The goal is a strain normal to the plane of -1.024 % for Ta2C (CdI2 type), with a tolerance of 0.100 %, and the setting we vary is the biaxial strain in the (0001) plane. Each run is a PBE calculation in VASP 6.6.1. The set of possible runs is limited to -2, -1, +1 and +2 %.

Starting at +1 %, the result is -0.542 %. The current value is too high. It is known that a crystal that is stretched in a plane usually gets thinner across it. Following that, the next setting is +2 %, with a result of -1.071 %. That meets the target of -1.024 % within the tolerance. The search took two runs in total.